The aim is to establish, by r2SCAN calculations in the unnamed plane-wave code, the biaxial strain in the plane normal to [001] at which the pressure of Sn (I4_1/amd) equals 1.4 GPa to within 0.2 GPa. The settings that can be calculated are -4.86, -1.82, -0.69, +0.64 and +1.04 %. Values in between cannot be run.

The first run, at -4.86 %, gives 3.7 GPa. It is known that stretching a crystal lowers the pressure in it. As the present value is too high, the next run uses -0.69 %, which returns 0.6 GPa. On a linear estimate the target lies at roughly -1.77 %, so the next run was at -1.82 %. It gives 1.5 GPa. The result is within tolerance of the target of 1.4 GPa, and the search closes here.

All calculations referred to above are set out below in the order performed.

```
strain (%)  pressure (GPa)
-4.86                  3.7
-0.69                  0.6
-1.82                  1.5
```